# Adjusting the share of Te replaced by Se to reach a target volume per atom in CdTe (zinc blende)

Using PBE in GPAW 26.7.0, I searched for the share of Te replaced by Se at which the volume per atom of CdTe (zinc blende) equals 32.5 Å³, within a tolerance of 0.3 Å³. Runs are possible only at the following settings: 0, 25, 50, 75 and 100 %.

The first run, at 100 %, gave 29.6 Å³.
50 % was tried next, because the first run, made at the end of the range of settings, gave a value that was too low and left candidates on one side only. It gave 32.6 Å³.
As this is within the tolerance, no further runs were needed. The search took two runs in total.
Interpolating between the runs, exactly 32.5 Å³ would be reached at about 51.7 %.